The search concerns 11 crystals that contain aluminium, of which one with an effective hole mass of 1.045 mₑ (within 0.040 mₑ) is wanted. Each effective hole mass is calculated separately with PBE in the unnamed plane-wave code. Earlier calculations give the following values of the minimum direct gap for the candidates.

```
candidate            minimum direct gap (eV)
Al6As3P2N (P31m)                         0.7
LuYAl2O6 (P4/mmm)                        3.6
Y2Sc3Al2InN8 (Pmm2)                      0.7
Al3InSb2P2 (Cm)                          0.9
AlGa2As2P (Pm)                           1.0
MgHfAl2O6 (P4/mmm)                       2.9
LuYAl2O6 (Imm2)                          4.5
Sc3AlInN5 (R3m)                          1.7
GaAlAs2 (P-4m2)                          0.9
ScAl2BiO6 (R32)                          2.5
Al2Ga2AsP3 (Fmm2)                        1.6
```

The choice is guided by earlier results for crystals that contain aluminium, in which those with a larger minimum direct gap mostly have a larger effective hole mass. The first candidate is AlGa2As2P, for which an effective hole mass of 0.158 mₑ is obtained. The value lies below the target. The next candidate, LuYAl2O6 (P4/mmm), has a larger minimum direct gap (3.6 eV) and yields 0.750 mₑ. The result falls short of the target, and a candidate with a larger minimum direct gap is therefore chosen, namely LuYAl2O6 (Imm2) (4.5 eV). It yields 1.039 mₑ. With this result, the search is concluded. This crystal meets the target.